Screening crystals of three elements for a target minimum direct gap

Here we search 14 crystals of three elements for a minimum direct gap of 1.18 eV, allowing 0.08 eV either way. Every calculation is an rVV10 run in VASP, made for one candidate before moving on.

We begin with the volume per atom of each candidate, known from previous calculations and set out below.

| candidate | volume per atom (Å³) |
|---|---|
| HfSeS (Cm) | 24.339 |
| H2C3S2 (P2_1/c) | 13.431 |
| YTlS2 (R-3m) | 26.538 |
| WMoTe4 (P-3m1) | 26.762 |
| WTeSe (P6_3mc) | 23.994 |
| ZnPbS2 (P-6m2) | 28.356 |
| MgH2O2 (P-3m1) | 8.109 |
| HfTiO6 (Pm) | 11.038 |
| GeSb2Se4 (R3m) | 27.334 |
| Pb3I5Br (P3m1) | 42.017 |
| Pb2SeS (P4/nmm) | 29.059 |
| AlBP2 (P-6m2) | 21.773 |
| MgTiO3 (I4/mcm) | 10.755 |
| B2PN (P3m1) | 8.967 |

Among crystals of three elements, a larger volume per atom has mostly gone with a smaller minimum direct gap in earlier results, and this guides which candidate to try.

1. The first candidate is MgTiO3, whose minimum direct gap comes out at 2.16 eV.
2. Too high, so a larger volume per atom is wanted. We take WTeSe (23.994 Å³), which yields 1.20 eV.

With this result we have found the crystal sought, and the search ends.